Matching a wanted Young's modulus within crystals of space group Cm that contain sulfur

The target is a Young's modulus of 34 GPa, within 2 GPa, and the candidates are 15 crystals of space group Cm that contain sulfur. Calculations with PET-OMat-S+D3(BJ) in UPET 0.3.1 are run for one candidate after another. Previous calculations have determined the formation energy of each candidate. These values are collected in the table below.

```
candidate      formation energy (eV/atom)
Cd4TeSeS2                         -0.5436
GaInSeS                           -0.5508
As4Se3S3                          -0.1574
Sn5Se7S3                          -0.4228
AlGa2In3Se4S2                     -0.5808
WMoSe3S                           -0.7075
Ga3Se2S                           -0.6067
W2Mo2SeS7                         -0.9319
WMo3S8                            -0.9953
In3Se2S                           -0.5258
In6Te4Se3S2                       -0.4125
Zr2Hf3SeS9                        -1.6552
Hf2Se3S                           -1.4301
AlGaInSe2S                        -0.6305
Al3Se2S                           -0.7340
```

Among crystals of space group Cm that contain sulfur, a higher formation energy has mostly gone with a lower Young's modulus in earlier results. This trend guides the choice of candidates.

For the first candidate, Ga3Se2S, the calculation gives 50 GPa. Because the value is too high, the search turns to In6Te4Se3S2, which has a higher formation energy (-0.4125 eV/atom). The calculation gives 34 GPa. This value matches 34 GPa within the tolerance, so this crystal is the one that was looked for.